This section seeks, among 10 crystals that contain titanium, one whose formation energy is −0.964 eV/atom within 0.090 eV/atom. Each candidate is calculated in turn with MS0 in VASP 6.6.1.

The table below lists the mean nearest-neighbour distance of each candidate, taken from earlier calculations.

| candidate | structure | mean nearest-neighbour distance (Å) |
|---|---|---|
| TiIrAs | half-Heusler | 2.55 |
| Hf3TiSe8 | P1 | 2.62 |
| TiSiO4 | I-4m2 | 1.80 |
| TiGeO4 | I-4m2 | 1.89 |
| TiVO4 | I-4m2 | 1.92 |
| Mg2HfTiO6 | R3 | 1.97 |
| MgTiO3 | R-3 | 1.92 |
| TiSe2 | P2_1/c | 2.55 |
| ZrTiO4 | I-4m2 | 1.99 |
| HfTiGe | P4/nmm | 2.64 |

As earlier results for crystals that contain titanium show, those with a larger mean nearest-neighbour distance tend to have a higher formation energy, which serves as a guide in choosing candidates.

A first calculation for HfTiGe yields −0.459 eV/atom. To bring the value down, the next candidate is TiIrAs, whose mean nearest-neighbour distance is smaller at 2.55 Å. The result is −0.927 eV/atom. Here the tolerance is met, and this crystal is the one that was looked for.